**Searching over the biaxial strain in the (0001) plane for a wanted in-plane stress of ZrVSe2S2 (P-3m1)**

The in-plane stress of ZrVSe2S2 (P-3m1) depends on the biaxial strain in the (0001) plane. We look for the biaxial strain in the (0001) plane that gives −1.114 GPa, within 0.300 GPa. For this we run rev-vdW-DF2 calculations in VASP. Settings in between cannot be run. The allowed settings are -2, -1, +1 and +2 %.

The first setting tried is −2 %. It yields −2.619 GPa. The result so far is too low. We know that more stretching needs more tensile stress. So the next run uses +1 %. It gives 1.282 GPa. A straight line through the last two runs reaches the target at about −0.8 %. The nearest available setting is −1 %. It gives −1.315 GPa. The result agrees with −1.114 GPa within the tolerance. The search ends after three runs.